Which of 8 crystals of four elements has an effective hole mass of 0.9 mₑ within 0.1 mₑ? Candidates calculated in turn with PBEsol using SIESTA. Known values of minimum direct gap from previous calculations, per candidate:

```
candidate           minimum direct gap (eV)
Li12CrMoN8 (P-4m2)                    1.934
Mg6Te3SeS2 (Cm)                       2.101
Sr2HfSnO6 (P4/m)                      3.831
NaScTeS (R3m)                         1.146
Zn4CdSe4S (Imm2)                      1.293
Ti2SnPb3O9 (Cm)                       2.583
TaNbH2O6 (R3)                         2.742
KScHf2O6 (I-42m)                      3.224
```

Previous results for crystals of four elements: larger minimum direct gap, mostly larger effective hole mass. Used to order the candidates. Run 1, Sr2HfSnO6: effective hole mass 1.1 mₑ. Too high, so the search moves to a smaller minimum direct gap. KScHf2O6, with 3.224 eV, gives 1.2 mₑ. Against the heuristic: KScHf2O6 is further from the target. Minimum direct gap is not all that counts. Continuing. As the value was too high, Ti2SnPb3O9 was taken next because of its smaller minimum direct gap of 2.583 eV. A value of 0.6 mₑ was obtained. Linear estimate puts the minimum direct gap at about 2.904 eV, so TaNbH2O6 (2.742 eV) is next. It gives 0.9 mₑ. That meets the target of 0.9 mₑ, so this crystal is the one looked for. Stopped after four runs.